Dependence of the band gap of Ge2N2O (Cmc2_1) on biaxial strain in the (001) plane

Calculations with PBE0@PBE in GPAW are used to find the biaxial strain in the (001) plane at which Ge2N2O (Cmc2_1) attains a band gap of 5.05 eV, to within 0.01 eV. All structures had been relaxed with PBEsol prior to the calculations reported here. Calculations are available only at the settings -0.5, 0, +0.5 and +1 %.

The search begins at 0 %, where the result is 5.01 eV.

The result lies below the target. Since one run alone does not indicate the direction, a second run follows at -0.5 %, giving 5.05 eV. This is within the tolerance, and the search ends after two runs.